Here 9 crystals that contain yttrium are checked one at a time for a minimum direct gap of 3.0 eV, to within 0.2 eV, using PW91 in Quantum ESPRESSO.

Earlier calculations give the mean nearest-neighbour distance for each candidate:

```
candidate             mean nearest-neighbour distance (Å)
YNiBi (half-Heusler)                               2.8085
YAlO3 (R-3c)                                       1.9758
Y2O3 (P-3m1)                                       2.2772
YN (rock salt)                                     2.4512
Y3BePS4 (P-43m)                                    2.3831
Ba2YNbO6 (Fm-3m)                                   2.2305
YSc2InN4 (Pmm2)                                    2.2792
YAlN2 (P4/mmm)                                     2.2952
YTaO4 (P-4m2)                                      2.1028
```

Among crystals that contain yttrium, a larger mean nearest-neighbour distance has mostly gone with a smaller minimum direct gap in earlier results. That guides the choice here.

For YN, the first candidate, the calculation gives 0.6 eV. Since the result is too low, we turn to Ba2YNbO6, which has a smaller mean nearest-neighbour distance (2.2305 Å). It gives 3.0 eV. This is the one. No further candidates are needed.